We look for the biaxial strain in the (010) plane that brings the volume per atom of W4Si5Ge3 (Cm) to 14.5 Å³, to within 0.1 Å³, calculating with r2SCAN in VASP. The settings available for the runs were 0, +1.2, +2.4 and +3.6 %, and no others.

Our first run is at 0 %, and it comes out at 14.0 Å³.
The value so far is too low. Since stretching a crystal usually gives it more volume, the next setting should lie on the side that corrects this, so we try +2.4 %, which gives 14.6 Å³.
With this result inside the tolerance, we can stop the search.